### Solution: choosing the share of I replaced by Br that gives RbI (rock salt) its wanted volume per atom

Problem: at which share of I replaced by Br does the volume per atom of RbI (rock salt) reach 44.7 Å³, within 0.4 Å³? Calculations with PET-OMAD-S in UPET answer this. Only the following settings are available: 0, 25, 50, 75 and 100 %.

At 100 %, the first run gives 40.1 Å³.

Result of the first run: too low, at an extreme setting. That leaves the settings on one side only. Next: 75 %, which gives 42.4 Å³.

Drawing a straight line through the last two results puts the target at about 50 %, so 50 % is run next and gives 44.7 Å³.

That result is close enough to the target of 44.7 Å³, and the search stops after three runs.

All runs described above are listed below in the order in which they were made.

```
share replaced (%)	volume per atom (Å³)
100	40.1
75	42.4
50	44.7
```